Which of 12 crystals of space group C2 has a band gap of 1.061 eV, within 0.100 eV, is determined by calculating the band gap for one candidate at a time with PBEsol in Quantum ESPRESSO. The table below lists the known mean atomic mass of each candidate.

```
candidate       mean atomic mass (u)
SbAsTe2Se                     106.17
SiGe5Sn2Pb2                   104.31
AlBN2                          16.45
Al8Cu3Rh                       42.45
Bi4Te3Se3                     145.56
CsAlSiO4                       36.00
Al3Ga6In2SbP12                 50.93
In3Cu5O4                       60.52
AlGaAsP                        50.65
Al2Ga2P3Cl3                    39.27
AuAsP2Se7                      80.60
Cs2GePbO4                      76.21
```

The choice is guided by earlier results for crystals of space group C2, in which a higher mean atomic mass mostly came with a smaller band gap. Calculation of the first candidate, AlBN2, yields 2.616 eV. As the last value lies above the target, Al3Ga6In2SbP12, with a higher mean atomic mass of 50.93 u, follows. It yields 0.000 eV. A straight-line estimate through the last two results gives a mean atomic mass of about 36.95 u. The nearest remaining candidate, CsAlSiO4 at 36.00 u, yields 4.590 eV. A straight line through the last two results puts the target at a mean atomic mass of about 47.48 u. Of the remaining candidates, AlGaAsP comes nearest (50.65 u) and gives 1.129 eV. The target of 1.061 eV is met, so this is the crystal that was looked for.